### Finding the share of Sb replaced by As at which BiSb3Te5Se (Cm) reaches a target lattice parameter c

Finding the share of Sb replaced by As at which the lattice parameter c of BiSb3Te5Se (Cm) is 7.14 Å, within 0.03 Å, took several PBE+D3(BJ) calculations in VASP, which I describe below. Runs are possible only at 0, 33.3, 66.7 and 100 %, so that is the set of settings to choose from.

The first run, at 100 %, gave 7.06 Å.

With the first run at the very end of the range and its value too low, there was just one direction left to go. 66.7 % came next and gave 7.19 Å.

No setting reached the target in the end. 66.7 % and 100 % are neighbours among the available settings, and 7.14 Å lies between their results, yet neither result falls within the tolerance. The closer of the two is 66.7 %, with 7.19 Å, and a straight line between them reaches the target at about 80 %.